Search among crystals of four elements for a crystal with a specified Debye temperature

From 11 crystals of four elements, a crystal with a Debye temperature of 542 K, within 20 K, was sought. Each candidate was calculated individually with PET-OMat-S in UPET 0.3.1. For each candidate, the volume per atom was already available from earlier calculations and is listed here.

<table>
<tr><th>candidate</th><th>structure</th><th>volume per atom (Å³)</th></tr>
<tr><td>TiPdPt2Si4</td><td>Pm</td><td>15.4</td></tr>
<tr><td>BaLiTiH6</td><td>F-43m</td><td>14.0</td></tr>
<tr><td>MnCuAuPt</td><td>Pmm2</td><td>15.0</td></tr>
<tr><td>HfV2WN4</td><td>P3m1</td><td>9.9</td></tr>
<tr><td>NbCoRhRu</td><td>Pmmm</td><td>14.0</td></tr>
<tr><td>Hg4TeSeS2</td><td>P1</td><td>30.3</td></tr>
<tr><td>NiCuAuSn</td><td>Pmm2</td><td>15.7</td></tr>
<tr><td>AlCoCuPt</td><td>P4mm</td><td>12.9</td></tr>
<tr><td>AlGa2In3Te6</td><td>Cm</td><td>28.7</td></tr>
<tr><td>Al3CoNiPt</td><td>P4mm</td><td>12.8</td></tr>
<tr><td>KNdMgHg</td><td>F-43m</td><td>31.2</td></tr>
</table>

Earlier results for crystals of four elements showed that those with a larger volume per atom mostly had a lower Debye temperature. This guided the choice of candidates.

The first candidate was AlCoCuPt, for which the Debye temperature came out as 323 K.

The result was too low, so a crystal with a smaller volume per atom was chosen next: HfV2WN4, with a volume per atom of 9.9 Å³. It gave 677 K.

From the last two results, a straight line indicated a volume per atom of about 11.0 Å³. Of the crystals not yet calculated, Al3CoNiPt (12.8 Å³) was closest and gave 392 K.

No further candidate was calculated. Taken together, the results and the search rule indicated volume per atom between 9.9 Å³ and 12.8 Å³ for the wanted crystal, yet no untried candidate had a value there. Of all the results, that of HfV2WN4 came closest, with 677 K.